# The biaxial strain in its plane that brings SnSe2 (single layer) to a chosen maximum zone-centre phonon frequency without LO shift

At what biaxial strain in its plane does the maximum zone-centre phonon frequency without LO shift of SnSe2 (single layer) reach 249 cm⁻¹, within 1 cm⁻¹? Calculations with PET-OMAD-S in UPET answer the question. The calculations could be run only at 0, +1.5, +3 and +6 %.

At 0 %, the first calculation yields 256 cm⁻¹. The first result, from an end of the range, was too high. All remaining settings lie on one side of it. The next choice is +1.5 %. That run returns 249 cm⁻¹. That counts as a match for 249 cm⁻¹. The search stops after two runs.